Matching a set elastic constant C33: survey of crystals of space group R-3m

This memo sets out a search among 9 crystals of space group R-3m for an elastic constant C33 of 116 GPa within 10 GPa, calculating one candidate at a time with PET-OMAD-S in UPET. Values of mean nearest-neighbour distance from earlier calculations are available for all candidates and are given here.

| candidate | mean nearest-neighbour distance (Å) |
|---|---|
| GaInSe2 | 2.819 |
| RbLuSe2 | 2.961 |
| Rb3La2P3 | 3.061 |
| CoPdO2 | 1.908 |
| Mg3In2 | 3.019 |
| Mg3ZnSe4 | 2.690 |
| Hf3NbN4 | 2.226 |
| Bi3Sb2Te5 | 3.148 |
| Ge2SeS3 | 2.437 |

Among crystals of space group R-3m, a larger mean nearest-neighbour distance has generally gone with a lower elastic constant C33 in earlier results, and the search is steered accordingly.

1. GaInSe2 was calculated first and gives 71 GPa.
2. This is below the target, so a crystal with a smaller mean nearest-neighbour distance was chosen next: Mg3ZnSe4, whose mean nearest-neighbour distance is 2.690 Å. It gives 119 GPa.

This crystal meets the requirement, and no further candidates need checking.